**Bulk modulus across crystals that contain boron: search for a target value**

This search looks through 10 crystals that contain boron for a bulk modulus of 160.4 GPa, within 5.0 GPa. I ran PET-MAD-S 1.6 calculations in UPET 0.3.1 for one candidate after another.

The table below gives the formation energy of each candidate, taken from earlier calculations.

```
candidate,structure,formation energy (eV/atom)
Nb5MoB3C3,P3m1,-0.54
HfB2,P6/mmm,-1.08
Ga2BSb2As,P3m1,-0.03
In2BAsP2,Cm,-0.14
YB2,P6/mmm,-0.66
ZrHfB2,P4/mmm,-0.47
InBH4S,F-43m,0.15
HfVB2,Pmc2_1,-0.82
GaBP2,P-4m2,-0.29
InBP2,P3m1,0.06
```

Earlier results for crystals that contain boron link the two properties: a higher formation energy mostly means a lower bulk modulus. I pick the candidate accordingly. I began with Ga2BSb2As, whose bulk modulus I calculated as 65.7 GPa. To bring the value up, I picked Nb5MoB3C3, with a lower formation energy (-0.54 eV/atom), and got 301.9 GPa. By a linear estimate from the last two results, the target corresponds to a formation energy near -0.23 eV/atom. The closest candidate left is GaBP2, at -0.29 eV/atom. It gave 117.5 GPa. From a straight line through the last two results, the target lies at a formation energy of about -0.35 eV/atom. The run for ZrHfB2, the nearest remaining candidate at -0.47 eV/atom, gave 157.9 GPa. This is the crystal the search was meant to find, and no further candidates need checking.